# Finding the pressure that gives Bi3Sb3Se4S2 (P3m1) a chosen lattice parameter c

This section looks for the pressure at which Bi3Sb3Se4S2 (P3m1) has a lattice parameter c of 21.962 Å. A deviation of 0.060 Å is allowed. The calculations use r2SCAN+D3(BJ) in VASP. We were limited to runs at 0, 1.5, 3 and 4.5 GPa.

The first run, at 1.5 GPa, gives 22.503 Å. So far the result is too high. Since pressure usually shortens the lattice parameters, the next setting should be 4.5 GPa. The run with 4.5 GPa gives 21.805 Å. The target is bracketed by the runs at 1.5 GPa and 4.5 GPa. A run in between, at 3 GPa, gives 22.103 Å. Between 3 GPa and 4.5 GPa there is no further setting. The target of 21.962 Å lies between their two results. Still, both are outside the tolerance. Of the two, 3 GPa comes closest with 22.103 Å. A linear estimate gives about 3.7 GPa for the target.

The runs described so far are listed below. The first run is at the top.

| pressure (GPa) | c (Å) |
|---|---|
| 1.5 | 22.503 |
| 4.5 | 21.805 |
| 3 | 22.103 |